The question is which of 13 titanium-doped crystals has a maximum gap near the Fermi level of 1.48 eV, within 0.20 eV. The maximum gap near the Fermi level is calculated for one candidate at a time with HSE06 in the unnamed plane-wave code. Earlier calculations provide the distance to the site's neighbours for all candidates, listed here.

```json
[
  {"candidate": "InAg2BSe4", "crystal structure": "I-4", "defect": "Ti-doped, cell of 32 atoms", "mean distance to neighbours (Å)": 2.487},
  {"candidate": "CaF2", "crystal structure": "fluorite", "defect": "Ti-doped, cell of 48 atoms", "mean distance to neighbours (Å)": 2.291},
  {"candidate": "Ca2VO3", "crystal structure": "C2/m", "defect": "Ti-doped, cell of 48 atoms", "mean distance to neighbours (Å)": 2.228},
  {"candidate": "ZrO2", "crystal structure": "Pca2_1", "defect": "Ti-doped, cell of 48 atoms", "mean distance to neighbours (Å)": 2.114},
  {"candidate": "Cu2ZnSnS4", "crystal structure": "I-42m", "defect": "Ti-doped, cell of 40 atoms", "mean distance to neighbours (Å)": 2.288},
  {"candidate": "CaVO2", "crystal structure": "C2/m", "defect": "Ti-doped, cell of 32 atoms", "mean distance to neighbours (Å)": 2.213},
  {"candidate": "ZnCuAgSnTe4", "crystal structure": "I-4", "defect": "Ti-doped, cell of 32 atoms", "mean distance to neighbours (Å)": 2.630},
  {"candidate": "Sc6TeO12", "crystal structure": "R-3", "defect": "Ti-doped, cell of 38 atoms", "mean distance to neighbours (Å)": 1.990},
  {"candidate": "BaHfN2", "crystal structure": "P4/nmm", "defect": "Ti-doped, cell of 32 atoms", "mean distance to neighbours (Å)": 2.056},
  {"candidate": "LaAlO3", "crystal structure": "R-3c", "defect": "Ti-doped, cell of 40 atoms", "mean distance to neighbours (Å)": 1.999},
  {"candidate": "GaInTe2", "crystal structure": "I4/mcm", "defect": "Ti-doped, cell of 32 atoms", "mean distance to neighbours (Å)": 2.618},
  {"candidate": "LaCO", "crystal structure": "C2/m", "defect": "Ti-doped, cell of 24 atoms", "mean distance to neighbours (Å)": 1.967},
  {"candidate": "Bi2SiO5", "crystal structure": "Cmc2_1", "defect": "Ti-doped, cell of 32 atoms", "mean distance to neighbours (Å)": 2.206}
]
```

Earlier results for titanium-doped crystals show that those with a larger distance to the site's neighbours mostly have a smaller maximum gap near the Fermi level. This guides the choice of the next candidate.

1. Ti-doped Sc6TeO12 is calculated first and gives 2.60 eV.
2. Too high, so I pick Ti-doped ZrO2, whose distance to the site's neighbours is larger at 2.114 Å. Its result is 4.85 eV.
3. The result for Ti-doped ZrO2 goes against the guide, so distance to the site's neighbours cannot be the only factor. The search continues from here. Since the value is too high, a larger distance to the site's neighbours is needed. Ti-doped GaInTe2 has 2.618 Å and gives 0.33 eV.
4. A straight line through the last two results puts the target at a distance to the site's neighbours of about 2.490 Å. Of those left, Ti-doped InAg2BSe4 comes nearest (2.487 Å). It gives 1.57 eV.

So this is the crystal that fits the target of 1.48 eV. The search ends after four runs.